# Picking one of the crystals of the Cu3Au type by its minimum optical phonon frequency

Among 9 crystals of the Cu3Au type, we want one whose minimum optical phonon frequency is 76 cm⁻¹, within 4 cm⁻¹. The minimum optical phonon frequency comes from PBEsol calculations in VASP, one crystal at a time.

For each candidate, the mean nearest-neighbour distance is known from earlier work. Here are the values.

| candidate | mean nearest-neighbour distance (Å) |
|---|---|
| ZnAu3 | 2.8434 |
| Ti3In | 2.9040 |
| MnPt3 | 2.7379 |
| MnCu3 | 2.5706 |
| Co3Mo | 2.5031 |
| ZnAg3 | 2.8278 |
| ZnCu3 | 2.5580 |
| ThRh3 | 2.8780 |
| LaIn3 | 3.3273 |

Earlier results for crystals of the Cu3Au type show a pattern. Those with a larger mean nearest-neighbour distance mostly have a lower minimum optical phonon frequency. This guides our choice.

First we calculate MnCu3. Its minimum optical phonon frequency is 164 cm⁻¹. This is too high. So we pick a crystal with a larger mean nearest-neighbour distance: Ti3In, with 2.9040 Å. It gives 161 cm⁻¹. Too high. We move to a larger mean nearest-neighbour distance and choose LaIn3, whose mean nearest-neighbour distance is 3.3273 Å. The result is 74 cm⁻¹. This is the crystal we were looking for.